# Density of Si5Ge (I-4m2) as a function of pressure

This entry determines the pressure at which Si5Ge (I-4m2) attains a density of 2.89 g/cm³, within a tolerance of 0.01 g/cm³. The calculations use PBEsol and were run in VASP. Calculations can be performed only at the following settings: 0, 1, 2 and 4 GPa.

The search begins at 1 GPa, where the value obtained is 2.92 g/cm³. At this stage the result is too high. It is known that pressure raises the density, and the search therefore moves to 0 GPa, where the value is 2.88 g/cm³. It agrees with the target of 2.89 g/cm³ within the tolerance, which concludes the search.